Here we look for the strain along [001] under uniaxial stress at which the mean nearest-neighbour distance of TiAl (P4/mmm) equals 2.8201 Å, within 0.0008 Å, based on r2SCAN calculations in VASP 6.6.1. Runs are available only at the following settings: -1, -0.5, 0, +0.5 and +1 %.

At 0 %, the starting point, the result is 2.8116 Å. Since the result lies below the target and one run says nothing about the trend, a second run is made at −1 %. It yields 2.8203 Å. That falls within the tolerance, which completes the search in two runs. By interpolation between the runs, 2.8201 Å exactly corresponds to about −0.977 %.